Solution: the pressure needed for a given mean nearest-neighbour distance of GaAs (Pa-3)

At which pressure does the mean nearest-neighbour distance of GaAs (Pa-3) reach 2.4234 Å, within 0.0008 Å? Calculations with PBEsol in GPAW answer this. Runs are possible at 0, 1, 2 and 4 GPa and at no other setting.

We start at 0 GPa. The result is 2.4396 Å. The value so far is too high. Since pressure usually brings the atoms closer together, the next setting to try is 2 GPa, which gives 2.4308 Å. The linear estimate from the last two runs is about 3.7 GPa. The closest setting we can use is 4 GPa, and there the result is 2.4231 Å. No more runs are needed, since this result is within the tolerance of the target.